Crystals of four elements: selection by Young's modulus

Among 13 crystals of four elements, a crystal is sought whose Young's modulus equals 119.87 GPa, within 10.00 GPa. Each candidate is calculated in turn with r2SCAN in the unnamed code.

Each candidate's mean nearest-neighbour distance, from earlier calculations, appears in the table below.

\begin{tabular}{lr}
\hline
candidate & mean nearest-neighbour distance (Å) \\
\hline
Ca3La3CdPb (R-3m) & 3.5433 \\
Na2TaNbO6 (R3) & 2.0049 \\
Ga5AsP3N (Imm2) & 2.2715 \\
Sr2GaSbO6 (P4/mmm) & 2.0909 \\
BaSrLi2Bi2 (P-3m1) & 3.1040 \\
ScAlIn2O6 (P-6m2) & 2.0011 \\
VW2MoC4 (Pmm2) & 2.1708 \\
Rb2KNb3O9 (P3m1) & 2.0661 \\
ScZn4InO7 (P6\_3/mmc) & 1.9819 \\
KNaTa2O6 (P4/mmm) & 2.1410 \\
K4IBr2Cl (I4/mmm) & 3.4874 \\
CsBa2AsBr2 (P-6m2) & 3.4214 \\
ScGaSi2O7 (C2) & 1.6962 \\
\hline
\end{tabular}

Previous results show a trend within crystals of four elements: a larger mean nearest-neighbour distance mostly goes with a lower Young's modulus. The search uses this to choose. As a starting point, ScAlIn2O6 is calculated, giving a Young's modulus of 200.32 GPa. A larger mean nearest-neighbour distance is needed after this high result, and Ga5AsP3N, at 2.2715 Å, is calculated next, giving 148.64 GPa. The value is above the target. Moving to a larger mean nearest-neighbour distance, the search turns to BaSrLi2Bi2 (3.1040 Å), which gives 57.62 GPa. The search ended without a match. Based on the results gathered and the rule that guided the search, the wanted crystal was expected to have a mean nearest-neighbour distance between 2.2715 Å and 3.1040 Å, yet none of the untried candidates fell within that range. The closest result was that of Ga5AsP3N, at 148.64 GPa.